# Identification of a crystal with a specified formation energy among crystals that contain vanadium

From a set of 10 crystals that contain vanadium, a crystal with a formation energy of -0.802 eV/atom, allowing a deviation of 0.040 eV/atom, is to be found. Each candidate is calculated individually in VASP at the RPA@r2SCAN level. The geometries are those obtained from an earlier relaxation with r2SCAN.

For all candidates, the mean atomic mass is available in advance, as listed below.

```json
[
  {"candidate": "V2W2B3C", "structure": "Cm", "mean atomic mass (u)": 64.3},
  {"candidate": "V3MoC2", "structure": "P-3m1", "mean atomic mass (u)": 45.5},
  {"candidate": "V2Al", "structure": "I4/mmm", "mean atomic mass (u)": 43.0},
  {"candidate": "V2FeMo", "structure": "Heusler", "mean atomic mass (u)": 63.4},
  {"candidate": "VGaO2", "structure": "R-3m", "mean atomic mass (u)": 38.2},
  {"candidate": "ZrTaVN3", "structure": "P-6", "mean atomic mass (u)": 60.9},
  {"candidate": "NbVN2", "structure": "Pmm2", "mean atomic mass (u)": 43.0},
  {"candidate": "VRu", "structure": "CsCl type", "mean atomic mass (u)": 76.0},
  {"candidate": "Ti2VC3", "structure": "P-3m1", "mean atomic mass (u)": 30.5},
  {"candidate": "VGe2", "structure": "I4/mmm", "mean atomic mass (u)": 65.4}
]
```

Among crystals that contain vanadium, earlier results show that the formation energy is mostly higher where the mean atomic mass is higher. The candidates are chosen with this in mind.

The search starts with V2Al, which gives -0.204 eV/atom. This result is above the target, so a crystal with a lower mean atomic mass is taken next: Ti2VC3, whose mean atomic mass is 30.5 u. It gives -0.783 eV/atom. This is within the tolerance around the target of -0.802 eV/atom, so this crystal is the one sought. The search is ended after two runs.